Finding the thickness of a film with (001) faces that gives CaF2 (Pnma) a chosen band gap

The task is to find the thickness of a film with (001) faces at which CaF2 (Pnma) has a band gap of 6.548 eV, within 0.020 eV, using PBEsol in Quantum ESPRESSO 7.5. Calculations are available only at 3.5, 7, 10.4 and 13.9 Å.

A first run at 10.4 Å yields 6.600 eV. The result lies above the target, and one run cannot tell which way to move. Trying 13.9 Å gives 6.558 eV. The result is within the tolerance, and no further run is needed.